At which strain along [010] under uniaxial stress does the volume per atom of SnSiO4 (P2) come to 13.79 Å³, within 0.02 Å³? The following runs with PBEsol in Quantum ESPRESSO settle this. Runs are limited to -4.5, -3, -1.5 and 0 %, and no other setting can be chosen.

A first run at 0 % yields 13.92 Å³.

The next run uses −3 %. It was chosen because the value so far is too high and because stretching a crystal usually gives it more volume. The result is 13.66 Å³.

A straight line through the last two runs reaches the target at about −1.5 %. The nearest setting available is −1.5 %, which gives 13.79 Å³.

Since this is close enough to 13.79 Å³, within the tolerance, no further runs are needed. The search took three runs in total.